We look for an effective electron mass of 0.40 mₑ, within 0.03 mₑ, among 10 crystals that contain boron. Each candidate gets its own PBEsol calculation in VASP 6.6.1. We start from earlier calculations of the band gap. The table gives it for every candidate.

| candidate | structure | band gap (eV) |
|---|---|---|
| NaLiB2H8 | Amm2 | 6.35 |
| BPC2 | P222_1 | 0.60 |
| Sc3BN4 | P2_1/m | 0.43 |
| Al2GaBAs4 | P-42m | 0.49 |
| ScGaInBN4 | P2/m | 1.34 |
| ScGaBN3 | P-3m1 | 0.69 |
| NaBO2 | P2_1/c | 4.25 |
| AlB3P2N2 | Cm | 0.66 |
| B4SbAsP2 | Pmm2 | 0.56 |
| LiBS2 | I-42d | 2.23 |

For crystals that contain boron, band gap and effective electron mass mostly rise together in earlier results. A larger band gap thus points to a larger effective electron mass. This rule is limited to crystals that contain boron.

We start with B4SbAsP2, which gives 0.30 mₑ. The value falls short. A larger band gap should help, so ScGaBN3 (0.69 eV) is next. It gives 0.95 mₑ. This is too high. The next candidate should have a smaller band gap. BPC2, at 0.60 eV, gives 0.38 mₑ. This is within the tolerance. The search is complete.